Finding a crystal of the right maximum zone-centre phonon frequency without LO shift among crystals of 5 elements

Using r2SCAN in VASP 6.6.1, we calculate the maximum zone-centre phonon frequency without LO shift of 11 crystals of 5 elements one at a time until one reaches 294 cm⁻¹, within 20 cm⁻¹. For reference, the table lists the mean nearest-neighbour distance of each candidate, taken from earlier calculations.

| candidate | structure | mean nearest-neighbour distance (Å) |
|---|---|---|
| KHfTiBiO6 | F-43m | 2.13 |
| AlGaIn2Sb3As | Cm | 2.61 |
| Ag2HgSiTe3S | Cm | 2.46 |
| InCdAgSiSe4 | I-4 | 2.64 |
| Sr2Ti2Sb2OF2 | I4/mmm | 2.43 |
| AlGaIn2AsP3 | Cm | 2.44 |
| Cu2HgSiTe3S | Cm | 2.42 |
| CdAgAuSiSe4 | I-4 | 2.43 |
| BaSrTiSnO6 | Pmmm | 2.15 |
| CdCuAgSiSe4 | I-4 | 2.40 |
| GaIn3Sb2AsP | Pmm2 | 2.59 |

Within crystals of 5 elements, those with a larger mean nearest-neighbour distance have in earlier results mostly shown a lower maximum zone-centre phonon frequency without LO shift, so the mean nearest-neighbour distance serves as a guide when choosing among the candidates.

Beginning with InCdAgSiSe4, we find a maximum zone-centre phonon frequency without LO shift of 217 cm⁻¹. Since the result is below the target, we turn to a crystal with a smaller mean nearest-neighbour distance, namely GaIn3Sb2AsP (2.59 Å). It gives 301 cm⁻¹. The search is thus finished after two runs, since this crystal is the one we set out to find.